### A search among crystals that contain strontium for a given formation energy

One of 9 crystals that contain strontium with a formation energy of -0.524 eV/atom, within a tolerance of 0.040 eV/atom, is sought. The candidates are calculated in turn with SCAN, using GPAW.

Values of the volume per atom are available from earlier calculations for all candidates and are summarised in the following table.

```
candidate         structure  volume per atom (Å³)
NaSrSb         half-Heusler                 36.84
KSr2AsI2              P-6m2                 38.15
SrAu5                P6/mmm                 21.12
SrMg2As2              P-3m1                 24.99
KSr2AsBr2             P-6m2                 33.99
LiSrH3     cubic perovskite                 10.89
NaSrAs         half-Heusler                 31.02
NaSrP          half-Heusler                 28.99
SrLi2Ga2             I4/mmm                 21.97
```

The choice is guided by a trend seen in earlier results for crystals that contain strontium: among them, a larger volume per atom mostly goes with a lower formation energy.

A value of -1.647 eV/atom results for KSr2AsI2, the first candidate. The value is too low. The next candidate is therefore SrAu5, whose volume per atom is smaller, at 21.12 Å³, and for which -0.532 eV/atom is obtained. This crystal is therefore the one that was sought, and the search ends.